The question here is which of 11 crystals that contain selenium has a mean nearest-neighbour distance of 2.44 Å, within 0.01 Å. We calculate the mean nearest-neighbour distance for one candidate at a time with PBE+D3(BJ) in VASP.

The mean atomic mass is already known for every candidate, as listed below.

| candidate | mean atomic mass (u) |
|---|---|
| TaSnSe4 (P-6m2) | 102.6 |
| ReTeSe (P6_3mc) | 130.9 |
| Mo2Te2SeS (P3m1) | 93.0 |
| Hf3PtSe5S3 (P3m1) | 101.8 |
| Hf4TeSe3S4 (Cm) | 100.6 |
| Al8Se7S (P3m1) | 50.0 |
| Pt4Te3Se5 (P3m1) | 129.8 |
| Ga2In2Se3S (P3m1) | 79.8 |
| Zn2TeSe (P3m1) | 84.3 |
| TaSnSeS3 (Pm) | 79.1 |
| TiNbW2Se8 (P3m1) | 95.0 |

In earlier results for crystals that contain selenium, the crystals with a larger mean nearest-neighbour distance were mostly the ones with a higher mean atomic mass, so we use the mean atomic mass to guide the search.

Starting with Hf3PtSe5S3, we get 2.56 Å. To bring the value down, we choose a crystal with a lower mean atomic mass, namely Al8Se7S (50.0 u). The result is 2.44 Å. So this crystal matches within the tolerance, and the search stops here.